Among 12 crystals of space group R-3c that contain oxygen, we want the one that reaches a maximum zone-centre phonon frequency without LO shift of 536 cm⁻¹, within 30 cm⁻¹. We compute the maximum zone-centre phonon frequency without LO shift with PBEsol in VASP 6.6.1, one crystal after another.

We know the bulk modulus of every candidate from earlier calculations. The table shows them.

```
candidate  bulk modulus (GPa)
AlBO3                  216.80
NaNO3                   28.74
LuBO3                  155.50
LaAlO3                 196.16
Ti2O3                  233.26
CdCO3                  103.22
GaBO3                  202.34
Ga2O3                  218.86
ZnSiO3                 125.73
CdGeO3                 198.17
LiWO3                  153.49
InBO3                  165.95
```

For crystals of space group R-3c that contain oxygen, earlier results tell us something useful: when the bulk modulus is higher, the maximum zone-centre phonon frequency without LO shift is mostly lower. So we let the bulk modulus steer the search.

We begin with InBO3 and get 1222 cm⁻¹.

The result is above the target, so we go for a higher bulk modulus. With Ti2O3, at 233.26 GPa, we get 541 cm⁻¹.

Here we find it: this is the crystal we are after.